**Searching point defects in crystals that contain bismuth for a chosen substitution energy**

Here the question is which of 10 point defects in crystals that contain bismuth reaches a substitution energy of 4.3 eV, within 0.2 eV. The candidates are calculated with r2SCAN in the unnamed code, one at a time.

Each candidate's change in volume per atom has been calculated before, and the values are summarised below.

```
candidate     crystal structure                      defect  change in volume (%)
Pd9Sn2Bi                 P4/mmm  Al-doped, cell of 24 atoms                 −1.57
MoBi6O12                    R-3  Ge-doped, cell of 57 atoms                 −0.30
MnBi2Se4                   C2/m  Pb-doped, cell of 28 atoms                 −0.81
Zn2BiSbO6                   R-3  Se-doped, cell of 30 atoms                  6.49
YScPt2Bi2                 P-4m2  Sb-doped, cell of 24 atoms                 −0.74
Sr4Sn2BiSbP4               I4mm  Ba-doped, cell of 24 atoms                  1.54
BaAgBi                 P6_3/mmc  Rb-doped, cell of 24 atoms                  0.88
Sr2Ca2BiSbO                I4mm  As-doped, cell of 35 atoms                 −1.54
Ti4Bi2O11                  C2/m   S-doped, cell of 34 atoms                  4.82
BaBiO3                      R-3   P-doped, cell of 30 atoms                  3.40
```

Earlier results for point defects in crystals that contain bismuth show that those with a larger change in volume per atom mostly have a higher substitution energy, and this guides the choice of candidates. The first candidate is Ge-doped MoBi6O12, with a substitution energy of −0.2 eV. That is too low, so the next candidate should have a larger change in volume per atom: S-doped Ti4Bi2O11, at 4.82 %. It gives 4.2 eV. This matches the target within the tolerance, so this crystal is the one we were looking for.